Finding the biaxial strain in the (111) plane that gives CdS (zinc blende) the right maximum zone-centre phonon frequency without LO shift

At what biaxial strain in the (111) plane does CdS (zinc blende) arrive at a maximum zone-centre phonon frequency without LO shift of 226.3 cm⁻¹, give or take 0.6 cm⁻¹? The search below answers this with PBEsol calculations in VASP. Runs are available at 0, +1, +2 and +3 % and at no other settings.

The search begins at 0 %, where the result is 234.7 cm⁻¹. The search began at the edge of the range, where the result turned out too high. That narrowed the options to settings on one side only, and the following run, with +2 %, gives 226.1 cm⁻¹.

The result sits close enough to the target to count as a hit, and the search finishes after two runs. An interpolation between the runs puts the point of exactly 226.3 cm⁻¹ at roughly +1.95 %.